The goal was to identify which of 12 crystals that contain zirconium has a maximum zone-centre phonon frequency without LO shift of 298 cm⁻¹ to within 10 cm⁻¹. For this purpose, the maximum zone-centre phonon frequency without LO shift was calculated with PET-MAD-S 1.6 in UPET, one candidate after another. Values of the volume per atom for all candidates are available from earlier calculations and are listed below.

| candidate | structure | volume per atom (Å³) |
|---|---|---|
| ZrTi3Si4 | P2_1/m | 15.58 |
| ZrHfMo2C4 | C2/m | 11.44 |
| ZrAl4Cu | Cmme | 17.23 |
| Na2Zr3Cl8 | R3m | 23.90 |
| ZrHfAs2P2 | Pm | 17.85 |
| ZrHfCN | P3m1 | 12.36 |
| Zr2HfNbSi4 | Pmmm | 17.49 |
| ZrHfSiGe | Pmm2 | 18.39 |
| Zr2HfNb2N5 | Cm | 11.61 |
| ZrNb3N4 | R-3m | 11.13 |
| Zr2HfNb2N5 | R3m | 11.55 |
| Zr3CN2 | Immm | 12.45 |

The choice of candidates was guided by earlier results for crystals that contain zirconium, in which a larger volume per atom mostly goes together with a lower maximum zone-centre phonon frequency without LO shift.

The first candidate, ZrHfAs2P2, gives a maximum zone-centre phonon frequency without LO shift of 374 cm⁻¹.

The value exceeds the target, and we therefore selected ZrHfSiGe, whose volume per atom of 18.39 Å³ is larger. Its calculation gives 336 cm⁻¹.

As the value lies above the target, the search continued with Na2Zr3Cl8, which has a larger volume per atom of 23.90 Å³ and gives 296 cm⁻¹.

The crystal thus meets the target of 298 cm⁻¹ within the tolerance and is the one the search was aimed at.